### Choice of the biaxial strain in the (0001) plane for a wanted mean nearest-neighbour distance in TaVSiC (R3m)

The task is set for TaVSiC (R3m). At which biaxial strain in the (0001) plane does its mean nearest-neighbour distance come to 2.2319 Å, within 0.0010 Å? Calculations with MACE-MPA-0 in MACE 0.3.16 are used to answer this. Available settings: -1.2, 0, +1.2 and +2.4 %. No other settings can be run.

A first run at -1.2 % gives 2.2133 Å. 0 % is chosen next. The reason is that the current value is too low and stretching a crystal usually moves its atoms apart. The run at 0 % gives 2.2226 Å.

By a linear estimate, about +1.2 % is needed. This is rounded to +1.2 %. There, 2.2324 Å is obtained. The target of 2.2319 Å is therefore reached within the tolerance. The search stops here.